The biaxial strain in the (0001) plane is adjusted until the minimum direct gap of NaNbO3 (R3m) lies within 0.01 eV of 4.87 eV. Each run uses HSE06 as implemented in VASP. The geometries used here come from an earlier relaxation with PBE. Each calculation must use one of the settings -1.5, -0.75, 0, +0.75 and +1.5 %. Settings outside this list are not available.

At -1.5 %, the result is 4.76 eV. The first run was made at an extreme setting. Its result was too low. This left only the settings on one side as candidates. The next choice was -0.75 %, which gave 4.80 eV. A linear estimate from the last two results points to about +0.56 %. The run at +0.75 %, the closest available setting, gives 4.88 eV. This value is within the tolerance. The search ends after three runs.